The question is which pressure gives CoNi2RuSi8 (R-3m) a lattice parameter c of 37.36 Å, allowing 0.03 Å. It is settled by r2SCAN calculations in the unnamed code. The data cover the settings 0, 3, 6, 9 and 12 GPa and no others.

Starting at 0 GPa yields 38.01 Å.
Given that pressure usually shortens the lattice parameters, and that the present result is too high, the search continues with 3 GPa. The value there is 37.83 Å.
Drawing a straight line through the two latest results puts the target near 10.8 GPa. At 12 GPa, the nearest setting, the result is 37.36 Å.
With that, the result lies within the tolerance, and the search stops after three runs.